**Locating the share of Ti replaced by Hf that yields the required lattice parameter a in ZrTi3O8 (C222)**

Runs with MACE-MPA-0 in MACE are used to determine the share of Ti replaced by Hf at which ZrTi3O8 (C222) has a lattice parameter a of 5.6706 Å, within 0.0200 Å. Calculations are available only at 0, 33.3, 66.7 and 100 %.

At 66.7 %, the first calculation gives 5.6204 Å. The value is below the target. One run alone does not indicate the direction, so a second is made at 100 %, giving 5.7012 Å. No setting meets the tolerance. The target of 5.6706 Å lies between the results for the neighbouring settings 66.7 % and 100 %, but neither is close enough. The nearer is 100 %, with 5.7012 Å, and a straight line between the two results reaches the target at about 87 %.